My goal was to find, among 13 films with (100) faces, one whose surface energy comes to 1.6 J/m² within 0.1 J/m². I ran HSE06 calculations in the unnamed plane-wave code for one candidate at a time.

The table below lists the mean nearest-neighbour distance of each candidate, which I took from earlier calculations.

| candidate | crystal structure | film | mean nearest-neighbour distance (Å) |
|---|---|---|---|
| Mg2InCuS4(100) | I-42m | 8.4 Å | 2.3865 |
| Sn2Te5(100) | C2/m | 17.5 Å | 2.8420 |
| Cu2GeSe2S(100) | Cmc2_1 | 5.8 Å | 2.2976 |
| SrCu2SiS4(100) | I-42m | 15.3 Å | 2.2845 |
| Ba2ZrO4(100) | I4/mmm | 6.3 Å | 2.2281 |
| CdHg2Se2S(100) | Cmc2_1 | 12.8 Å | 2.5781 |
| Ca2SnO4(100) | Pbam | 11.5 Å | 2.1235 |
| Cu2SiS3(100) | Cmc2_1 | 16.2 Å | 2.1666 |
| Mg2ZnCdSe4(100) | I-42m | 5.9 Å | 2.3866 |
| Mg2AlAgS4(100) | I-42m | 8.5 Å | 2.2945 |
| ZnAlNO(100) | Pca2_1 | 11.0 Å | 1.8276 |
| CdHgS2(100) | Pna2_1 | 7.2 Å | 2.4636 |
| ScHfTaO6(100) | P4_2nm | 9.6 Å | 1.9495 |

For films with (100) faces, previous results suggest that a larger mean nearest-neighbour distance tends to mean a lower surface energy, and I picked candidates accordingly. The first candidate was Sn2Te5(100). Its surface energy is 0.1 J/m². As the last result was too low, the search moved to a smaller mean nearest-neighbour distance and took Ca2SnO4(100) (2.1235 Å), giving 1.6 J/m². So this one fits, and I did not need to look further.